At which strain along [1-100] under uniaxial stress does the density of VAsBr (P3m1) reach 5.933 g/cm³, within 0.007 g/cm³? This was determined by PBE+D3(BJ) calculations in VASP 6.6.1. The available settings are limited to -2, -1, 0, +1 and +2 %.

The search begins at 0 %, where the result is 5.877 g/cm³. The result up to this point is too low. Given that stretching a crystal usually lowers its density, the setting -2 % is taken next, and it gives 5.938 g/cm³. This result is close enough to the target, within the stated tolerance, and the search ends at this point. By interpolation between the calculated points, the value 5.933 g/cm³ corresponds to approximately -1.84 %.